What pressure brings the lattice parameter a of LiNbS2 (P6_3/mmc) to 3.331 Å, within 0.004 Å? This was settled by calculations with MACE-MPA-0, using MACE. The answer has to be looked for among 0, 2, 4 and 8 GPa, since runs are possible at these settings only.

At 0 GPa, the first run gave 3.350 Å. It is known that pressure usually shortens the lattice parameters. With the current value too high, the search was therefore moved to 4 GPa, where 3.310 Å was found. The last two runs, joined by a straight line, reach the target at about 1.9 GPa. The run at 2 GPa, the nearest available setting, gave 3.329 Å. This agrees with the target of 3.331 Å within the tolerance. In total, three runs were made.

For reference, the runs are collected in the table below, in order of execution.

| pressure (GPa) | a (Å) |
|---|---|
| 0 | 3.350 |
| 4 | 3.310 |
| 2 | 3.329 |